The c-axis Drude plasma energy of Zn (hcp) as a function of biaxial strain in the (0001) plane: search for the target value

Sought is the biaxial strain in the (0001) plane at which Zn (hcp) has a c-axis Drude plasma energy of 10.0 eV, within 0.1 eV. Calculations with PBEsol in VASP are used. The settings available for runs are limited to -2.4, -1.2, 0, +1.2 and +2.4 %.

At +1.2 %, a value of 11.1 eV is obtained.

Since the result is too high and one run does not show the direction, 0 % is tried next. The result is 10.9 eV.

Since the target has not yet been reached in this direction, −1.2 % is taken next, with the result 10.8 eV.

Not far enough yet. The next run is made further on, at −2.4 %, and gives 10.0 eV.

This result lies within the tolerance of the target value, so no further runs were made.